I want to know at which pressure the lattice parameter c of Zr2Ni (I4/mcm) reaches 5.2147 Å, within 0.0050 Å. I answer this with r2SCAN calculations in the unnamed plane-wave code. The available runs cover 0, 1.5, 3 and 6 GPa and nothing in between.

The run at 6 GPa comes out at 5.1370 Å. With the value too low, I used what is known from physics: pressure usually shortens the lattice parameters. That pointed me to 3 GPa, and the run gave 5.1874 Å. From a straight line through the last two runs I expect the target near 1.4 GPa, so I go to 1.5 GPa, the closest available. The result is 5.2145 Å. At 1.5 GPa I get 5.2145 Å, which meets the target of 5.2147 Å. In total I made three runs.